**Searching crystals that contain hafnium for a wanted minimum direct gap**

Here we search 11 crystals that contain hafnium for a minimum direct gap of 2.541 eV. The tolerance is 0.100 eV. We calculate one candidate after the other with PBEsol in Quantum ESPRESSO. Before these calculations, the structures had been relaxed with LDA.

For each candidate we already know the mean atomic mass. The table lists it.

| candidate | structure | mean atomic mass (u) |
|---|---|---|
| Ba2HfPbO6 | P4/mmm | 75.63 |
| HfO2 | rutile | 70.16 |
| ZrHf2TiO8 | P-42m | 52.01 |
| Zr3HfO8 | Pmm2 | 48.35 |
| BaSrHfTiO6 | Pmm2 | 54.73 |
| HfWO5 | Pmn2_1 | 63.19 |
| Sr2HfPbO6 | Amm2 | 65.69 |
| Zr3HfO8 | C222 | 48.35 |
| Hf3SnO8 | P3m1 | 65.18 |
| Mg2HfPbO6 | Amm2 | 53.03 |
| Zr2HfO6 | P-3m1 | 50.77 |

To choose, we use what earlier results show for crystals that contain hafnium. Those with a higher mean atomic mass mostly have a smaller minimum direct gap.

We begin with Zr3HfO8 (Pmm2) and get 4.226 eV.

The result is too high. We move to a higher mean atomic mass and take HfWO5 (63.19 u). It gives 0.775 eV.

From the last two results, a straight line points to a mean atomic mass of roughly 55.60 u. We take BaSrHfTiO6, with 54.73 u, as the closest. It gives 2.653 eV.

So far the results point to a window. The wanted crystal should have its mean atomic mass between 54.73 u and 63.19 u. That follows from the data and from the rule we searched by. But no untried candidate sits in that window, so the search closes empty. Closest so far: BaSrHfTiO6, with 2.653 eV.